## Screening crystals of four elements by density

The question is which of 8 crystals of four elements has a density of 7.08 g/cm³, to within 0.20 g/cm³. We answer it with r2SCAN calculations in VASP, one candidate at a time. The following table gives the mean atomic mass of each candidate, available before the search.

\begin{tabular}{lrr}
\hline
candidate & structure & mean atomic mass (u) \\
\hline
Mg2ScNbO6 & P4/mmm & 28.2 \\
Si2GeSnC2 & P3m1 & 45.3 \\
BaZr2PbO6 & Cmcm & 62.3 \\
Mg2HgPbSe4 & P3m1 & 96.5 \\
TaRuWMo & F-43m & 140.5 \\
AlMo4P2C & P-3m1 & 60.6 \\
V2Ru3MoSi3 & Amm2 & 65.0 \\
HfTiPb2O6 & R3m & 73.7 \\
\hline
\end{tabular}

For crystals of four elements, earlier results link a higher mean atomic mass to a higher density in most cases, which directs the search. The first candidate, TaRuWMo, gives 14.90 g/cm³. This is too high, so we turn to a crystal with a lower mean atomic mass: BaZr2PbO6, with 62.3 u, gives 7.10 g/cm³. With this result, the search finds the crystal that matches the target of 7.08 g/cm³.